This section searches for the strain along [100] under uniaxial stress at which Sn5Se3S2 (R-3m) has a volume per atom of 26.535 Å³, within 0.020 Å³. The runs use PBE in VASP. Results are available for -3, -2, -1 and 0 %, and nowhere in between.

First, at -3 %: 26.334 Å³.

So far the result is too low, and stretching a crystal usually gives it more volume. This points to -1 % as the next setting. It gives 26.537 Å³.

That result is close enough to 26.535 Å³, and the search stops after two runs.